This search covers 17 films with (010) faces. The target ionisation energy is 6.841 eV, within 0.100 eV. Candidates are calculated one after the other with PBEsol in the unnamed code. The band gap of every candidate is known from earlier calculations:

```
candidate         crystal structure                    film  band gap (eV)
Ge2SnTe2Se(010)                  Cm                   6.3 Å            0.4
Sc2TiSiO7(010)                   Cm                   4.3 Å            3.3
TlAgSe(010)                    Pnma                   4.6 Å            0.6
MgSc2GeO6(010)               P2_1/c                  10.6 Å            3.1
Si6Sb2N4O3(010)                   –  8 Å, Sb at the surface            1.4
AlAuAsBr(010)                    Cc                  13.7 Å            1.8
AlAsN2O(010)                     Cc                   8.7 Å            2.1
Bi2Sb2Te5S(010)                  Cm                   4.3 Å            1.3
CdPbAsP(010)                     Cc                   8.6 Å            0.4
ScAlIn2N4(010)                   Cm                   5.1 Å            1.0
ScTaO4(010)                    P2/c                  17.0 Å            4.0
CdSbS2Br(010)                  C2/m                   7.8 Å            1.8
SbPO4(010)                   P2_1/m                  10.9 Å            3.5
RbTlTe(010)                    Pnma                  10.2 Å            1.3
Na2Ag3Cl5(010)                 C2/m                   5.9 Å            2.0
Mg2Zn4Te3S3(010)                 Cm                   6.2 Å            2.4
NbGaO4(010)                    Cmmm                  10.0 Å            1.7
```

Among films with (010) faces, a larger band gap mostly goes with a higher ionisation energy, according to earlier results. We use this to choose the next candidate. Bi2Sb2Te5S(010) is calculated first. The ionisation energy is 4.802 eV. The last result is too low, so the search moves to a larger band gap. Sc2TiSiO7(010) (3.3 eV) gives 5.340 eV. This is too low. The next choice is ScTaO4(010), whose band gap is larger, at 4.0 eV. It gives 7.031 eV. A straight line through the last two results puts the target at a band gap of about 3.9 eV. Of the candidates left, SbPO4(010) comes nearest with 3.5 eV, and it gives 6.837 eV. This crystal is the one sought. The search ends.